**Searching crystals of space group Cmm2 for a target volume per atom**

Search among 9 crystals of space group Cmm2 for a volume per atom of 17.08 Å³ within 0.30 Å³, calculating one candidate at a time with PBE+D3(BJ) in VASP 6.6.1. Candidates and their known mean atomic mass:

```
candidate,mean atomic mass (u)
Li2TeO3,31.6
B2SbN,39.3
B2PN,16.7
Al2In2Sb3As,90.5
HfTi3N4Cl4,43.3
CuSn2O3,58.2
B2AsN,27.6
W2S3O3,64.0
MgSn2O3,51.6
```

The choice is guided by earlier results for crystals of space group Cmm2: where the mean atomic mass is higher, the volume per atom is mostly larger.

B2AsN first: 13.72 Å³.

The value lies below the target, and a candidate with a higher mean atomic mass is taken: HfTi3N4Cl4 (43.3 u), which gives 17.18 Å³.

That meets the target. The search ends with this crystal after two runs.